# Screening crystals that contain oxygen for a target Young's modulus

We are looking for a crystal among 11 crystals that contain oxygen whose Young's modulus is 136 GPa, to within 10 GPa. Each candidate is calculated with PBEsol in the unnamed code, one after the other.

Previous calculations supply the volume per atom of each candidate. They are summarised in the following table.

| candidate | volume per atom (Å³) |
|---|---|
| Sn2PbO4 (P4_2/mbc) | 17.722 |
| LuYO3 (Cm) | 13.130 |
| Ba3ZnO (Pm-3m) | 30.965 |
| Lu2Sn2O7 (Fd-3m) | 12.380 |
| SrAl2Ge2O8 (P-3) | 14.606 |
| LuY3O6 (Cm) | 13.064 |
| MgZn3Cd2O6 (P31m) | 13.111 |
| Si2GeSnO8 (P2/m) | 9.257 |
| Cs2CuAuO2 (C2/m) | 27.424 |
| AlFeO3 (R32) | 9.291 |
| Ba3Ti2TaO9 (Cmmm) | 12.903 |

We let earlier results guide the search. For crystals that contain oxygen, those with a larger volume per atom have mostly shown a lower Young's modulus.

A first run for Ba3Ti2TaO9 yields 275 GPa. Since the value is too high, we picked Sn2PbO4, which has a larger volume per atom of 17.722 Å³. The result is 37 GPa. From a linear estimate through the last two points, the target corresponds to a volume per atom near 15.717 Å³. The closest candidate left is SrAl2Ge2O8, at 14.606 Å³, which yields 93 GPa. Since the value is too low, we picked LuY3O6, which has a smaller volume per atom of 13.064 Å³. The result is 132 GPa. This crystal meets the target within the tolerance, so no further candidates were needed after four runs.